Which of 16 crystals that contain arsenic has a band gap of 0.794 eV, to within 0.070 eV? The band gap is calculated for one candidate after another with HSE06 in VASP. Before these calculations, all structures were relaxed with r2SCAN.

Each candidate comes with a known mean atomic mass, listed here.

```
candidate	mean atomic mass (u)
CaMg2AsN (P4/mmm)	36
AlInAsP (R3m)	62
Ga2InBAs4 (Pm)	71
Al7Ga2InSb6As4 (Pm)	74
Al4Sb2AsP (Cm)	57
Ga2AsP (Pmn2_1)	61
Al3AsP2 (I-4m2)	36
Al5SbAs3P (Cm)	51
Zn2Sn2As3P (C2)	78
MoAs (WC type)	85
AlIn2SbAs2 (Cm)	88
In5As3P2 (Imm2)	86
GaInBAs3 (Imm2)	70
Ga5InSb4As2 (Cm)	92
Ga3In2SbAs4 (R3m)	86
Ba6BiAsN2 (Fm-3m)	114
```

For crystals that contain arsenic, earlier results indicate that band gap mostly falls where mean atomic mass is higher. The search uses this to pick candidates.

The first candidate is Ga3In2SbAs4, with a band gap of 0.269 eV. The value lies below the target. A candidate with a lower mean atomic mass is needed. GaInBAs3, at 70 u, gives 0.763 eV. Here the result is within the tolerance around the target 0.794 eV, so this is the crystal sought.